Among 12 crystals of space group C2, the one with a band gap of 0.6 eV, within 0.1 eV, was sought. The band gap was calculated for one candidate at a time at the PBE level with GPAW with local orbitals. The table below summarizes the mean atomic mass of the candidates, which was known prior to the search.

| candidate | mean atomic mass (u) |
|---|---|
| Zr3SiGe2N8 | 40 |
| HgCdSe2 | 118 |
| ZnCdP2O7 | 32 |
| MgTi2Hg3Se8 | 97 |
| Al2Cu2SbPCl2 | 51 |
| HfSi2SnO8 | 40 |
| CdHgS2 | 94 |
| Ga5Sb2As3 | 82 |
| Si2GeSnO8 | 31 |
| HfAg4SnPb2Se8 | 111 |
| AlGa3Bi2Sb2 | 112 |
| GeTe4C | 99 |

Candidates were selected with the help of earlier results for crystals of space group C2, which show that a higher mean atomic mass mostly coincides with a smaller band gap. The search was started with HgCdSe2, giving 0.4 eV. This result is too low, so a crystal with a lower mean atomic mass was chosen next: AlGa3Bi2Sb2, whose mean atomic mass is 112 u. It gave 0.0 eV. The value for AlGa3Bi2Sb2 runs against the assumed trend and lies further from the target, which shows that more than the mean atomic mass is involved. Further candidates were considered. As the value was too low, MgTi2Hg3Se8 was taken next because of its lower mean atomic mass of 97 u. A value of 0.6 eV was obtained. Agreement within the tolerance was thereby obtained, and the search among the crystals was ended after three runs.